From a pool of 11 point defects in crystals that contain tungsten, one candidate at a time is calculated with rev-vdW-DF2 in VASP, with the goal of finding a change in volume per atom of -0.57 % to within 0.10 %. For each candidate, the distance to the site's neighbours is already available from earlier calculations and is reported below.

| candidate | crystal structure | defect | mean distance to neighbours (Å) |
|---|---|---|---|
| WMoTe3Se | P-3m1 | Bi-doped, cell of 36 atoms | 2.88 |
| WTeS | P-6m2 | Cl-doped, cell of 24 atoms | 2.56 |
| ReW2MoSe8 | Pmm2 | P-doped, cell of 24 atoms | 2.44 |
| WMoTeSe3 | P3m1 | V-doped, cell of 24 atoms | 2.58 |
| W2TeSe3 | P3m1 | 12.5% V | 2.51 |
| WSeO | P-6m2 | 25% Nb | 2.12 |
| TaWTeS3 | P3m1 | 8.33% Cl | 2.58 |
| W3MoSe8 | P-6m2 | Fe-doped, cell of 36 atoms | 2.45 |
| WMo3Te8 | P-6m2 | In-doped, cell of 36 atoms | 2.97 |
| NbW3SeS7 | P3m1 | Br-doped, cell of 36 atoms | 2.64 |
| NbWTe2Se2 | P-6m2 | Sb-doped, cell of 24 atoms | 3.01 |

For point defects in crystals that contain tungsten, earlier data suggest that the change in volume per atom is mostly larger where the distance to the site's neighbours is larger, which is used to direct the search.

We begin with W2TeSe3 with 12.5% V, for which the change in volume per atom is -0.76 %. With the value too low, a larger distance to the site's neighbours is sought, and V-doped WMoTeSe3 (2.58 Å) is selected. It returns -0.60 %. This crystal thus satisfies the target, and the search ends after two runs in total.